We seek the strain along [111] under uniaxial stress at which the density of ZnAg (CsCl type) comes to 9.86 g/cm³, within 0.01 g/cm³. Each run is a calculation with LDA in VASP. The available runs are limited to -1, 0, +1 and +2 %.

The search starts at 0 %, where the value is 9.82 g/cm³. The current value is too low. Since stretching a crystal usually lowers its density, the setting should move accordingly. The next run uses −1 %. Its value is 9.86 g/cm³. This lies within the tolerance. The search ends here.